**Search among crystals that contain ruthenium for a target density**

Starting from 15 crystals that contain ruthenium, candidates were calculated one by one with PET-OMat-S in UPET to find one with a density of 10.870 g/cm³, within 0.300 g/cm³. The mean atomic mass of every candidate was already known and is listed below.

```
candidate,structure,mean atomic mass (u)
Ni3RuSi8,Pm-3m,42
Pd2PtRuSi4,Pm,78
NiCuRu2,R3m,81
Sr3Ru2S7,C2/m,57
RuAs2,Pnnm,84
ZrRu2N3,P-3m1,56
TiRuO4,Cmmm,35
RhRu5,P-3m1,101
Co7Ru,Cmm2,64
Al3PtRhRu,P4mm,80
Fe2PdRu,Pmmm,80
TaRuN,P4/nmm,99
ScTaRu2,Heusler,107
SrRuO3,Pnma,47
Co4NiRuGe4,P4/mmm,69
```

In earlier results for crystals that contain ruthenium, those with a higher mean atomic mass mostly also had a higher density, and this trend guided the search. The search started from SrRuO3, which gave 6.319 g/cm³. Since the value was too low, RuAs2 was calculated next, as its mean atomic mass of 84 u was higher. The result was 8.081 g/cm³. The value fell short of the target, so the search moved to a higher mean atomic mass, taking ScTaRu2 (107 u). It gave 11.029 g/cm³. The value was within the tolerance, so this crystal was taken as the result of the search.